Searching among crystals that contain magnesium for a given band gap

The question was which of 12 crystals that contain magnesium would reach a band gap of 2.6 eV, to within 0.2 eV. To answer it, the band gap was calculated for one candidate after another with r2SCAN, using VASP. All crystals had first been relaxed with PBEsol, and these structures were then used for the calculations.

Before the search began, the mean atomic mass of each candidate was known. It is given below.

| candidate | mean atomic mass (u) |
|---|---|
| MgZnO2 (I-42d) | 30.4 |
| MgRh6P4 (P-6m2) | 69.6 |
| MgAs2O6 (Cmmm) | 30.0 |
| Mg2GeO4 (spinel) | 26.5 |
| MgFeF4 (Cmmm) | 26.0 |
| Mg4InSb (R-3m) | 55.6 |
| MgBe2B2O6 (Pnnm) | 14.5 |
| Mg3NiSi2O8 (Pmc2_1) | 22.6 |
| Mg3Cd3SeS5 (P3m1) | 54.1 |
| MgZnSe2 (Cm) | 61.9 |
| MgTa2O6 (P4_2/mnm) | 53.6 |
| Mg2TiO4 (spinel) | 22.9 |

Among crystals that contain magnesium, a higher mean atomic mass had mostly come with a smaller band gap in earlier results, so this trend was followed when picking candidates.

I started with MgBe2B2O6, which gave 7.0 eV.

The value was too high. The next candidate therefore had a higher mean atomic mass: MgTa2O6, with 53.6 u, which gave 3.4 eV.

The last two results, joined by a straight line, pointed to a mean atomic mass of about 62.3 u. The next candidate was therefore MgZnSe2, with 61.9 u, and it gave 2.5 eV.

This matched the target of 2.6 eV, and the search was stopped.